This brief looks among 11 point defects in crystals that contain nitrogen for one with a substitution energy of -4.54 eV, with a tolerance of 0.30 eV. Runs use MACE-MPA-0 in MACE 0.3.16, one candidate at a time.

The table below lists the change in volume per atom of every candidate, taken from earlier calculations.

| candidate | crystal structure | defect | change in volume (%) |
|---|---|---|---|
| YSc3InN5 | R3m | O-doped, cell of 30 atoms | -0.3 |
| Al2PN | R-3m | Se-doped, cell of 28 atoms | 5.7 |
| Si3Ge3N8 | Pm | O-doped, cell of 28 atoms | 0.5 |
| Ti5C2N3 | C2/m | P-doped, cell of 30 atoms | 2.9 |
| Y6ScInN8 | C2/m | Ba-doped, cell of 32 atoms | 3.4 |
| Ca2AuN | Cmcm | O-doped, cell of 32 atoms | -0.5 |
| Ga2AsN | R3m | Sn-doped, cell of 28 atoms | 7.2 |
| Sn3N4 | Fd-3m | Sb-doped, cell of 28 atoms | 1.3 |
| GeN2 | Pa-3 | C-doped, cell of 24 atoms | 1.0 |
| HfN | rock salt | Sb-doped, cell of 54 atoms | 1.2 |
| YAl3In2N6 | P3m1 | O-doped, cell of 48 atoms | 0.1 |

Earlier results for point defects in crystals that contain nitrogen show that those with a larger change in volume per atom mostly have a higher substitution energy. I use this to guide the choice.

I start with Sb-doped Sn3N4, which gives 1.60 eV. The result is above the target. Next is O-doped YSc3InN5, whose change in volume per atom is smaller at -0.3 %. It gives -3.04 eV. That is too high, so I turn to a crystal with a smaller change in volume per atom: O-doped Ca2AuN, at -0.5 %. It gives -4.38 eV. That puts it within the tolerance of the target, so this is the crystal sought, found after three runs.